Adjustment of biaxial strain in the (111) plane to reach a prescribed density for HgPt3 (Cu3Au type)

For HgPt3 (Cu3Au type), the biaxial strain in the (111) plane giving a density of 20.897 g/cm³ within 0.020 g/cm³ is located with LDA calculations in SIESTA. The settings available for runs are limited to -0.8, 0, +0.8 and +1.6 %.

Starting at +0.8 %, the result is 20.643 g/cm³.

It is known that stretching a crystal usually lowers its density. With the current value too low, 0 % was therefore chosen next, and 20.765 g/cm³ was obtained.

Linear estimation from the last two runs gives about -0.87 %. The run is made at -0.8 %, the closest available, with the result 20.886 g/cm³.

This is within the tolerance, and the search ends.